Question: at which biaxial strain in the (001) plane does the density of FeNiSi2 (Pmn2_1) reach 6.17 g/cm³, within 0.02 g/cm³? I answer it with PET-OMat-S calculations in UPET. I can only run the calculations at -4.5, -3, -1.5 and 0 %.

Starting point: 0 %, giving 5.97 g/cm³. The value so far is too low. Since stretching a crystal usually lowers its density, I moved to -1.5 %, which gives 6.08 g/cm³. The linear estimate from the last two runs is about -2.7 %. Nearest setting available: -3 %. Result: 6.18 g/cm³. The result matches the target of 6.17 g/cm³ closely enough, so I end the search.

Table of all runs so far, in the order made:

```
strain (%)  density (g/cm³)
0                      5.97
-1.5                   6.08
-3                     6.18
```